Biaxial strain in the (0001) plane as a control on the mean nearest-neighbour distance of TaMoSe3S (P3m1)

The task: find the biaxial strain in the (0001) plane at which TaMoSe3S (P3m1) has a mean nearest-neighbour distance of 2.5165 Å, within 0.0007 Å. We calculate with PBE+D3(BJ) in VASP 6.6.1. Runs are available at -1, -0.5, 0, +0.5 and +1 % and at no other setting, so the answer must be one of these.

Our first setting is 0 %. It gives 2.5180 Å. So far the result is too high. We know that stretching a crystal usually moves its atoms apart. This points us to -1 %, and the run there gives 2.5115 Å.

Between -1 % and 0 % the value crosses the target, so -0.5 % comes next. It yields 2.5147 Å. The target, 2.5165 Å, lies between the results for -0.5 % and 0 %, but neither is within the tolerance. The closest is 0 %, with 2.5180 Å. A straight line between the two results reaches the target at about -0.23 %.